**Biaxial strain in the (0001) plane and the minimum optical phonon frequency of Al2O3 (R-3c)**

Calculations with HSE06 in VASP were used to find at which biaxial strain in the (0001) plane the minimum optical phonon frequency of Al2O3 (R-3c) came to 314.4 cm⁻¹, within 0.6 cm⁻¹. The calculations could be set up only at the following settings: -2.25, -1.5, -0.75 and 0 %.

The first run, at 0 %, gave 306.3 cm⁻¹.

Because the first run had already used an extreme setting and its value was too low, the search could only move in one direction. The next run used −0.75 %, which gave 310.6 cm⁻¹.

The straight line through the two latest points met the target at about −1.41 %. At −1.5 %, the nearest available setting, the result was 314.7 cm⁻¹.

Since this lay within the tolerance, the search was complete.